Tuning the volume per atom of SnO2 (rutile) by biaxial strain in the (100) plane

Using r2SCAN in the unnamed code, we looked for the biaxial strain in the (100) plane at which the volume per atom of SnO2 (rutile) comes to 12.156 Å³, allowing a deviation of 0.010 Å³. Calculations are available only at -0.75, 0, +0.75 and +1.5 %, so the answer is limited to these settings.

The first run, at 0 %, gives 12.086 Å³.

So far the result is too low. Because stretching a crystal usually gives it more volume, the search continued with +0.75 % and obtained 12.151 Å³. The target, 12.156 Å³, is thus reached within the tolerance after two runs, and the search ends.